The aim was to find the biaxial strain in the (001) plane at which the volume per atom of Al3GaSb2As2 (Cmm2) came to 26.058 Å³, within 0.040 Å³. The runs used LDA in CP2K 2026.2. Only a fixed set of settings was available for the simulations: 0, +1.2, +2.4 and +3.6 %.

The initial run was made at 0 % and gave 25.175 Å³. With the current value too low, the search drew on a basic fact: stretching a crystal usually gives it more volume. Following it, the next run was made at +1.2 % and gave 25.488 Å³. The last two runs, joined by a straight line, pointed to roughly +3.4 %. At +3.6 %, the closest setting on offer, the result was 26.068 Å³. The value was within the tolerance of the target, which ended the search after three runs.